## Finding the biaxial strain in the (11-20) plane that gives AlInP2 (P3m1) a chosen density

The task: find the biaxial strain in the (11-20) plane at which AlInP2 (P3m1) has a density of 3.665 g/cm³, within 0.009 g/cm³. We calculate with PBEsol in VASP. Runs are available at -2, -1, 0, +1 and +2 % and at no other setting, so the answer must be one of these.

We start with 0 % and obtain 3.709 g/cm³. The last value is too high, and stretching a crystal usually lowers its density. So we step to +2 %, where the calculation returns 3.613 g/cm³. The last two runs, joined by a straight line, put the target at about +0.9 %. We take +1 % as the nearest setting and find 3.661 g/cm³. With this value inside the tolerance, the search is complete after three runs.